Exercise: adjusting the strain along [001] under uniaxial stress to set the density of LiGaO2 (P4/mmm)

The task is to find the strain along [001] under uniaxial stress at which LiGaO2 (P4/mmm) has a density of 5.595 g/cm³, within 0.005 g/cm³. The calculations are carried out with LDA in VASP 6.6.1. The runs are restricted to -1.6, -0.8, 0, +0.8 and +1.6 %, and no other settings can be used.

Starting at +1.6 %, we obtain 5.544 g/cm³. The value so far is too low. Since stretching a crystal usually lowers its density, the next setting should be +0.8 %, which gives 5.568 g/cm³. A straight line through the last two runs reaches the target at about −0.10 %. The nearest available setting is 0 %, which gives 5.592 g/cm³. As this falls within the tolerance, we stop the search, having made three runs in total.